The task is to pick out, from 12 crystals with the Heusler structure, one with an elastic constant C11 of 43.1 GPa within 6.0 GPa. The candidates are calculated singly with r2SCAN in GPAW. For each candidate, the mean nearest-neighbour distance is known from calculations done before. The values are:

```
candidate  mean nearest-neighbour distance (Å)
LiPd2Sn                                 2.7311
MnPd2Sb                                 2.7953
Sc2ZnPd                                 2.8720
LiSc2Rh                                 2.8391
Cs2BrCl                                 3.6708
LiNi2Ge                                 2.4373
LiPd2Pb                                 2.7910
LiPd2Ge                                 2.6136
Li2TlPb                                 3.0292
Li2CdGe                                 2.7696
LiIr2Si                                 2.5064
LiPd2Si                                 2.5653
```

Among crystals with the Heusler structure, a larger mean nearest-neighbour distance has mostly gone with a lower elastic constant C11 in earlier results, so that is our guide here. Starting with LiPd2Si, we get an elastic constant C11 of 180.3 GPa. To bring the value down to the target, we chose a crystal with a larger mean nearest-neighbour distance, namely Li2TlPb at 3.0292 Å. The result is 39.8 GPa. This crystal meets the target of 43.1 GPa, which completes the search.